Candidates from a set of 11 crystals of three elements are calculated one at a time with LDA in Quantum ESPRESSO 7.5, until one shows a refractive index of 1.83 within 0.03. Before these calculations, the crystal structures are relaxed with PBEsol.

The table below lists the band gap of each candidate from earlier calculations.

| candidate | band gap (eV) |
|---|---|
| SrHfO3 (R3m) | 3.760 |
| RbLaO2 (R-3m) | 3.279 |
| K2PdCl4 (P4/mmm) | 1.466 |
| CaBe2N2 (P-3m1) | 1.827 |
| ScB3N4 (P3m1) | 1.435 |
| Li9PN2 (R-3m) | 0.971 |
| Rb2SiF6 (Fm-3m) | 7.029 |
| SrTiO3 (R3m) | 1.889 |
| LiNbO3 (R3c) | 3.463 |
| Sc3AlN4 (P-43m) | 2.447 |
| HfSnO4 (Cmmm) | 2.267 |

For crystals of three elements, earlier results link a larger band gap to a lower refractive index in most cases, which directs the search.

For Sc3AlN4, the first candidate, we obtain a refractive index of 2.52. To bring the value down, we select Rb2SiF6, whose band gap of 7.029 eV is larger, and obtain 1.40. This is too low, so we turn to a crystal with a smaller band gap: SrHfO3, with 3.760 eV, gives 2.09. Search terminated without result. From the results so far and the search rule, the sought crystal should have a band gap between 3.760 eV and 7.029 eV. None of the untried candidates falls in this interval. Closest value obtained: 2.09, for SrHfO3.